### Adjusting the biaxial strain in the (0001) plane to reach a set mean nearest-neighbour distance in Al2SeS (R3m)

At which biaxial strain in the (0001) plane does the mean nearest-neighbour distance of Al2SeS (R3m) come to 2.380 Å, within 0.002 Å? This was determined from PET-OMAD-S+D3(BJ) calculations performed in UPET. Runs are available at -1.2, 0, +1.2 and +2.4 % and at no other settings.

The first calculation, at 0 %, gave 2.368 Å. It is known that stretching a crystal usually moves its atoms apart. With the current value too low, the search moved to +2.4 %, where the result was 2.391 Å. The last two results, joined by a straight line, point to about +1.3 %. A calculation at the nearest available setting, +1.2 %, gave 2.379 Å. The result is within the tolerance, and no further runs were needed. In total the search took three runs.